The question here was which of the 9 crystals that contain boron reaches a minimum direct gap of 3.6 eV to within 0.1 eV. I used RPBE in GPAW 26.7.0 and calculated the candidates one after the other. The crystal structures used here had already been relaxed with PBEsol. Before calculating anything, I listed the known mean atomic mass of every candidate.

| candidate | mean atomic mass (u) |
|---|---|
| Al2GaB2N5 (Cm) | 21.5 |
| Al2In2BAs5 (Cm) | 66.9 |
| AlBAsN (Pmc2_1) | 31.7 |
| GaBP2 (P3m1) | 35.6 |
| GaBAs2 (P-4m2) | 57.6 |
| ScAl2B3N6 (P31m) | 17.9 |
| AlInBN3 (P2_1) | 32.4 |
| GaB2Sb3 (Cc) | 76.1 |
| AlBPN (Pmc2_1) | 20.7 |

My choice was guided by a trend in earlier results for crystals that contain boron: those with a higher mean atomic mass mostly have a smaller minimum direct gap.

The first candidate I calculated was Al2In2BAs5, and its minimum direct gap came out as 0.4 eV. To bring the result up, I went to ScAl2B3N6, which has a lower mean atomic mass (17.9 u). Its result was 3.7 eV. I took this crystal as the answer, having made two runs.